This section looks for the share of Ge replaced by Sn that gives SiGe3O8 (P2/m) a mean nearest-neighbour distance of 1.90 Å, within 0.01 Å. All runs use MACE-MPA-0 in MACE. Calculations are available only at 0, 33.3, 66.7 and 100 %.

A first calculation at 33.3 % yields 1.88 Å.

The value so far is below the target. The direction of change is not yet known. A second run at 66.7 % gives 1.90 Å. This value is close enough to the target. The search is complete.